## Search over biaxial strain in the (0001) plane for a target volume per atom in CoNiRu (P3m1)

This entry tracks a search over biaxial strain in the (0001) plane for CoNiRu (P3m1). The target is a volume per atom of 12.40 Å³ within 0.03 Å³, and each run uses PET-OMat-S in UPET. Available settings for the runs: 0, +1, +2 and +3 %, and no others.

A first run is made at +1 % and gives 12.20 Å³. With the value too low and the fact that stretching a crystal usually gives it more volume, +2 % is the next setting to run. It yields 12.38 Å³. That is within tolerance, so the search stops here.